The goal is to find, among 12 crystals of space group F-43m, a crystal with a transverse speed of sound of 2.3 km/s. A deviation of 0.1 km/s is accepted. The transverse speed of sound of each candidate is computed separately with PBEsol in VASP.

For each candidate, the mean nearest-neighbour distance is already available from earlier calculations. These values are collected in the following table.

```
candidate   mean nearest-neighbour distance (Å)
MgIn4CdO8                                 2.134
MgSc4CdO8                                 2.085
ZrSi4GeN8                                 1.899
PtTeS                                     2.484
TiCu4Ir                                   2.488
LuYCuOs                                   2.899
MnCoRhGe                                  2.532
LiMgRhSn                                  2.748
TiSi4GeN8                                 1.887
HfSi4GeN8                                 1.897
TiSiO4                                    1.655
BaCaAlRuO6                                2.075
```

Earlier results indicate a rule for crystals of space group F-43m. Those with a larger mean nearest-neighbour distance mostly show a lower transverse speed of sound. The search relies on this rule. The first candidate is HfSi4GeN8. Its transverse speed of sound comes out as 4.9 km/s. The target is lower than this result. A candidate with a larger mean nearest-neighbour distance is therefore chosen. LiMgRhSn, at 2.748 Å, gives 2.7 km/s. The value is above the target. The next candidate needs a larger mean nearest-neighbour distance. LuYCuOs has 2.899 Å and gives 2.1 km/s. The search ends here without a match. The results so far and the search rule place the wanted crystal at a mean nearest-neighbour distance between 2.748 Å and 2.899 Å. None of the untried candidates has a mean nearest-neighbour distance in that range. The closest result was that of LuYCuOs, at 2.1 km/s.